## Picking out a crystal with the right Young's modulus from crystals of space group I-42d

Among 12 crystals of space group I-42d, we look for one whose Young's modulus comes to 46 GPa, allowing 5 GPa either way. We calculate the Young's modulus with PBEsol in VASP, one crystal at a time.

Here are the candidates together with their mean nearest-neighbour distances, taken from earlier calculations.

```
candidate  mean nearest-neighbour distance (Å)
CuGeP2                                  2.2603
Si2GeC                                  2.0436
Cd2GeO4                                 1.8979
AgInTe2                                 2.7619
LiYS2                                   2.4994
InAuTe2                                 2.7385
NaSbN2                                  2.1133
Be2SeS                                  2.1334
LiBS2                                   2.0487
NaGaS2                                  2.3982
LiGaSe2                                 2.4409
Cu2TeS                                  2.2914
```

Earlier results for crystals of space group I-42d show that those with a larger mean nearest-neighbour distance mostly have a lower Young's modulus. We can use this to guide our choice among the candidates.

First we take AgInTe2, for which the Young's modulus is 39 GPa. Since the value is too low, a crystal with a smaller mean nearest-neighbour distance is chosen next. This is InAuTe2, with 2.7385 Å, and it gives 44 GPa. The result for InAuTe2, 44 GPa, meets the target of 46 GPa. The search is finished after two runs.